## Selecting from crystals that contain aluminium by band gap

Our task is to find, among 10 crystals that contain aluminium, a crystal with a band gap of 2.15 eV, within 0.10 eV. Each candidate is calculated in turn with HSE03, using VASP 6.6.1. The crystal structures used here had been relaxed beforehand with PBEsol.

The table below lists the mean atomic mass of every candidate, which is known in advance.

```
candidate	mean atomic mass (u)
Al2AsP (R3m)	40
AlIn2P3 (P3m1)	58
InAlN2 (P-4m2)	42
Al3GaIn2P6 (P31m)	47
Al4AsP3 (Amm2)	34
AlGaSbAs (P3m1)	73
Al8Sb4AsP3 (R3m)	54
AlGaCdS4 (I-4)	48
AlN (rock salt)	20
Al7SbAs5P (R3m)	51
```

Earlier results for crystals that contain aluminium show that those with a higher mean atomic mass mostly have a smaller band gap, and this guides our choice among the candidates. Beginning with AlGaSbAs, we find a band gap of 0.00 eV. Since the value is too low, the search turns to a lower mean atomic mass, choosing Al8Sb4AsP3 (54 u). It gives 0.89 eV. As the last result is too low, we pick InAlN2, whose mean atomic mass of 42 u is lower, and find 2.06 eV. Since this is within the tolerance of the target, this crystal is the one we were looking for.